Which of 10 crystals of space group Cmmm has a phonon-limited resistivity at 300 K of 5.0 μΩ cm, within 0.3 μΩ cm? The phonon-limited resistivity at 300 K is calculated with PBEsol in the unnamed plane-wave code, one candidate at a time.

Values of the Fermi velocity for all candidates were available from earlier calculations and are collected below.

```json
[
  {"candidate": "Cu3Rh", "mean Fermi velocity (×10⁵ m/s)": 3.9},
  {"candidate": "TaMo3", "mean Fermi velocity (×10⁵ m/s)": 7.2},
  {"candidate": "VW", "mean Fermi velocity (×10⁵ m/s)": 5.1},
  {"candidate": "CuRuMo2", "mean Fermi velocity (×10⁵ m/s)": 4.7},
  {"candidate": "TaW", "mean Fermi velocity (×10⁵ m/s)": 6.6},
  {"candidate": "CuPt3", "mean Fermi velocity (×10⁵ m/s)": 5.0},
  {"candidate": "NbMo", "mean Fermi velocity (×10⁵ m/s)": 7.9},
  {"candidate": "Pt3Rh", "mean Fermi velocity (×10⁵ m/s)": 3.4},
  {"candidate": "Al3Ag", "mean Fermi velocity (×10⁵ m/s)": 10.6},
  {"candidate": "TiAl3", "mean Fermi velocity (×10⁵ m/s)": 4.5}
]
```

The choice is guided by earlier results for crystals of space group Cmmm, in which a higher Fermi velocity mostly coincides with a lower phonon-limited resistivity at 300 K.

A first calculation for Cu3Rh gives 8.0 μΩ cm. The result exceeds the target. The next candidate therefore has a higher Fermi velocity: VW (5.1 ×10⁵ m/s), which gives 7.3 μΩ cm. Above the target, the search moves to a higher Fermi velocity and takes TaW (6.6 ×10⁵ m/s). This gives 6.5 μΩ cm. This is too high, so a crystal with a higher Fermi velocity is next: TaMo3, with a Fermi velocity of 7.2 ×10⁵ m/s. It gives 5.2 μΩ cm. This crystal satisfies the tolerance and is the one looked for, and the search concludes after four runs.